Using MACE-MPA-0 in MACE, we look for the share of As replaced by P that brings the lattice parameter a of AlAsO4 (P3_121) to 5.0823 Å, with a tolerance of 0.0050 Å. The available settings are limited to 0, 33.3, 66.7 and 100 %.

Our first try is at 33.3 %, which gives 5.1640 Å. Since the value is too high and one run shows no direction, we add a run at 100 %. It comes out at 5.0844 Å. The result is close enough to the target, so we are done after two runs.